### Crystals that contain phosphorus: search for a set minimum direct gap

This search looked for a crystal among 9 crystals that contain phosphorus whose minimum direct gap came to 3.20 eV within 0.10 eV, calculating each candidate in turn with RPBE in SIESTA.

The following table gives the volume per atom of the candidates, as found in earlier calculations.

```
candidate	structure	volume per atom (Å³)
GaIn3P4	R3m	26.1
Al2GaAs2P	P3m1	23.5
Al3As2P	Imm2	23.3
AlP	zinc blende	21.3
NbPO5	P4/nmm	13.1
NaSnP	P6_3mc	27.6
Al5As3P2	R3m	23.1
B2PN	P3m1	9.0
Al4AsP3	Cm	22.1
```

Earlier results for crystals that contain phosphorus had shown that those with a larger volume per atom mostly had a smaller minimum direct gap. This guided the choice of candidates.

The search started with NbPO5, for which the result was 3.36 eV. This was too high, so a crystal with a larger volume per atom came next: AlP, with 21.3 Å³. It gave 3.22 eV. This was the crystal that had been looked for, and the search ended.